The aim was to find, among 10 crystals that contain silicon, one whose effective electron mass is 0.50 mₑ to within 0.01 mₑ, calculating candidates one after another with AM05 in SIESTA 5.4.2.

The table below lists the band gap of each candidate, as known from earlier calculations.

\begin{tabular}{lr}
\hline
candidate & band gap (eV) \\
\hline
CaSiO3 (cubic perovskite) & 3.60 \\
SnSiO4 (Pnc2) & 2.06 \\
Y2CdSiO6 (R-3) & 3.50 \\
Zn4SiGeO8 (P3m1) & 1.95 \\
Na4SiGeO6 (Cm) & 3.31 \\
Mg2TiSiO6 (Cm) & 3.62 \\
CdSiO3 (R32) & 1.63 \\
ZrSi2GeO8 (Cmm2) & 2.08 \\
Zn4SiS6 (Cc) & 1.71 \\
HfSiGe2O8 (P3m1) & 2.88 \\
\hline
\end{tabular}

Earlier results for crystals that contain silicon show that those with a larger band gap mostly have a larger effective electron mass, which guides the choice among these candidates.

The search began with CdSiO3, with a result of 0.25 mₑ. The result is under the target, so the next choice was ZrSi2GeO8, with its larger band gap of 2.08 eV. It gives 0.43 mₑ. Since the result is too low, we chose HfSiGe2O8, whose band gap is larger at 2.88 eV, and obtained 0.50 mₑ. With this the target of 0.50 mₑ is met within the tolerance, and this crystal is the answer.